Which of 13 crystals that contain tin has a density of 4.29 g/cm³, within 0.20 g/cm³, is determined by calculating the density of one candidate at a time with PBE in GPAW 26.7.0.

The mean atomic mass of each candidate is already known and is listed below.

```
candidate   structure  mean atomic mass (u)
Si3SnS8            C2                 38.29
Ti2SnO6            C2                 34.49
Ge3Sn8C3           Cm                 85.97
BaTi2SnO6        Pmm2                 44.78
Cu3Pd3Sn2         R3m                 93.41
PbSnS2           R-3m                 97.51
Cu3AuSn4         P2/m                107.81
SnS2            Fd-3m                 60.94
Si3SnO8            P3                 27.58
ZrSnS4          I-4m2                 56.36
Ti2SnPb3O9     P4/mmm                 65.34
Ba3Ti2SnO9       Cmmm                 51.36
CdSnTe2          R-3m                121.58
```

For crystals that contain tin, earlier results indicate that the density is mostly higher where the mean atomic mass is higher. This trend is used to select the next candidate.

For the first candidate, PbSnS2, the density comes out as 6.25 g/cm³. As the result lies above the target, Ti2SnPb3O9 is chosen next for its lower mean atomic mass of 65.34 u. It yields 8.35 g/cm³. The value for Ti2SnPb3O9 runs counter to the rule of thumb and moves away from the target. Factors other than the mean atomic mass evidently contribute, and further candidates are examined. With the value too high, the next choice is Si3SnO8, whose mean atomic mass of 27.58 u is lower. The calculation gives 2.54 g/cm³. A linear estimate from the last two results puts the target near a mean atomic mass of 38.95 u. The nearest remaining candidate is Si3SnS8 (38.29 u), which yields 2.55 g/cm³. The result is too low. The next candidate therefore has a higher mean atomic mass: SnS2, at 60.94 u, which gives 4.16 g/cm³. This lies within the tolerance, which identifies this crystal as the one sought.